### Locating the biaxial strain in the (0001) plane at which In2AsP (R3m) attains a given in-plane stress

At what biaxial strain in the (0001) plane does the in-plane stress of In2AsP (R3m) reach -2.49 GPa, within 0.20 GPa? We answer this with MACE-MPA-0 calculations in MACE 0.3.16. Runs are limited to -2, -1, +1 and +2 %, and no intermediate settings are available.

The first run, at +2 %, gives 2.21 GPa. So far the value is too high. It is known that more stretching needs more tensile stress. The search therefore moves to +1 %, which gives 1.14 GPa. The last two results define a straight line that meets the target at about -2.4 %. At -2 %, the nearest setting available, the value is -2.50 GPa. This lies within the tolerance, and the search is complete after three runs in total.